The goal is a crystal with a density of states near the Fermi level of 0.24 states/eV per atom, within 0.01 states/eV per atom. The candidates are 9 crystals that contain platinum. We compute them one after another with HSE06 in VASP 6.6.1. We used structures relaxed previously with PBEsol.

The mean atomic mass is already known for every candidate, as listed below.

| candidate | structure | mean atomic mass (u) |
|---|---|---|
| Co2NiPt | P4/mmm | 92.9 |
| AuPt | R-3m | 196.0 |
| Fe2Ni2Pt5Si | P4/mmm | 123.3 |
| PtSi4 | Ccce | 61.5 |
| Cd4Pt | Ccce | 128.9 |
| CoPt3 | Cu3Au type | 161.0 |
| FePt | P4/mmm | 125.5 |
| Ba2NiPtSe6 | P-3m1 | 100.2 |
| PtSn4 | Ccce | 134.0 |

Earlier results for crystals that contain platinum show that a higher mean atomic mass mostly goes with a higher density of states near the Fermi level. This trend guides the choice of candidates.

1. The search begins with Ba2NiPtSe6. Its density of states near the Fermi level is 0.14 states/eV per atom.
2. The result is too low. We therefore pick a crystal with a higher mean atomic mass: PtSn4, at 134.0 u. It gives 0.24 states/eV per atom.

With this result inside the tolerance, the search identifies this crystal and stops.